## Search for the biaxial strain in the (11-20) plane that gives Zn3SeS2 (P3m1) a target band gap

The question is at which biaxial strain in the (11-20) plane the band gap of Zn3SeS2 (P3m1) reaches 1.519 eV, within 0.001 eV. Calculations with PBE+D3(BJ) in CP2K answer it. Only the settings -2.4, -1.2, 0 and +1.2 % are available for runs.

The search starts at 0 %. The result is 1.485 eV. The value falls short of the target. One result does not fix the direction. A second run at -1.2 % yields 1.516 eV. The result moved toward the target but did not reach it. So the search continues to -2.4 %. It gives 1.519 eV. The target of 1.519 eV is met within the tolerance. The search stops here.